A crystal with a chosen band gap among crystals that contain nitrogen

Among 13 crystals that contain nitrogen, we look for a crystal whose band gap equals 4.79 eV within 0.20 eV. Each candidate is calculated in turn with EV93 in VASP 6.6.1. All crystal structures are relaxed beforehand with r2SCAN. For every candidate, the mean atomic mass is already known and appears in the following table.

\begin{tabular}{lrr}
\hline
candidate & structure & mean atomic mass (u) \\
\hline
GaBN2 & P-4m2 & 27 \\
CuBC4N4 & P-43m & 18 \\
GaAl3N4 & R-3m & 26 \\
VMoN2 & P-6m2 & 44 \\
BN & zinc blende & 12 \\
AsNO & Cc & 35 \\
GaN & wurtzite & 42 \\
HfTi4N4 & I4/m & 47 \\
GaN & rock salt & 42 \\
Sc3GaN4 & R-3m & 33 \\
SbNO & Cc & 51 \\
PNO & Cc & 20 \\
GaN & zinc blende & 42 \\
\hline
\end{tabular}

In earlier results for crystals that contain nitrogen, the band gap is mostly smaller where the mean atomic mass is higher. This guides which candidate we examine next.

For CuBC4N4, the first candidate, we obtain a band gap of 3.24 eV. This is too low, so we turn to a crystal with a lower mean atomic mass: BN, with 12 u, gives 4.78 eV. This crystal is the one sought, and the search ends.